We search for the pressure at which the lattice parameter a of BPO4 (I-4) reaches 4.28 Å within 0.01 Å, using PBE+D3(BJ) calculations in CP2K. The available settings are limited to 0, 1.5, 3 and 4.5 GPa.

At 0 GPa, the first calculation yields 4.33 Å. The current value is too high. Since pressure usually shortens the lattice parameters, the next run uses 3 GPa and gives 4.23 Å. From a straight line through the two most recent runs, the target lies at roughly 1.5 GPa. At 1.5 GPa, the closest available setting, we find 4.28 Å. The result meets the target of 4.28 Å within the tolerance, so the search stops after three runs.

The next table records the complete sequence of runs described in this section, in the order in which we made them.

```
pressure (GPa)  a (Å)
0                4.33
3                4.23
1.5              4.28
```